Which of 11 crystals that contain sulfur has a band gap of 1.192 eV, within 0.070 eV? I worked through them one at a time with GLLB-SC calculations in GPAW. The structures were relaxed beforehand with PBE+D3(BJ), not with the method used for these values. The mean atomic mass is already known for every candidate, as listed below.

```
candidate            mean atomic mass (u)
PtSnSeS3 (Pm)                        81.5
Bi4Sb4Te3Se3S6 (Pm)                 106.8
Ga2In6Se5S3 (P3m1)                   82.5
MgZnS10 (C2/m)                       34.2
GaS (R-3m)                           50.9
TiS3 (P2_1/m)                        36.0
Bi2Sb2Te4SeS (Cm)                   128.3
W2Mo2SeS7 (Pm)                       71.9
Pd3P2S8 (P-3m1)                      49.1
Hf5Se4S6 (P3m1)                      93.4
ZrHf2S6 (R-3)                        71.2
```

I chose the next candidate using a trend from earlier results: for crystals that contain sulfur, a higher mean atomic mass mostly means a smaller band gap.

I started with Bi4Sb4Te3Se3S6, which gives 0.603 eV. To bring the value up, Ga2In6Se5S3 is chosen for its lower mean atomic mass (82.5 u). Result: 1.098 eV. Fitting a straight line to the last two results, the target should be at a mean atomic mass of roughly 77.9 u. The closest remaining candidate is PtSnSeS3 (81.5 u), which gives 0.842 eV. That result for PtSnSeS3 goes against the trend, so the mean atomic mass alone doesn't decide it. I continued from this point. To bring the value up, ZrHf2S6 is chosen for its lower mean atomic mass (71.2 u). Result: 1.734 eV. Linearly, the last two results point to a mean atomic mass of about 77.5 u. The nearest remaining crystal is W2Mo2SeS7 with 71.9 u. It comes out at 1.220 eV. So this is the crystal I was looking for.